## Which of the crystals that contain cadmium has the wanted effective hole mass

We search 9 crystals that contain cadmium for an effective hole mass of 0.5 mₑ, within 0.1 mₑ. Candidates are calculated one by one with PBE+U in VASP 6.6.1. PBEsol was used for the relaxation that preceded these calculations. Earlier calculations give the band gap of each candidate:

| candidate | band gap (eV) |
|---|---|
| CdSiH2O4 (Pm) | 2.35 |
| Mn2ZnCdTe4 (Cm) | 0.99 |
| MnCdTeSe (R3m) | 0.65 |
| Zn2Cd2TeSe3 (Pm) | 0.91 |
| TiCdH2O4 (Pm) | 2.86 |
| CdPbSeS (P3m1) | 1.03 |
| CdZnS2 (P3m1) | 1.49 |
| Cd2SeSO8 (Amm2) | 2.32 |
| Zn3CdS2O2 (Amm2) | 1.39 |

Earlier results on crystals that contain cadmium show band gap and effective hole mass rising together in most cases. So a larger band gap points to a larger effective hole mass.

Zn2Cd2TeSe3 is tried first. Its effective hole mass is 0.2 mₑ. That is too low. So we take a crystal with a larger band gap: Zn3CdS2O2, at 1.39 eV. It gives 0.5 mₑ. The target was 0.5 mₑ, and this crystal meets it. We stop after two runs.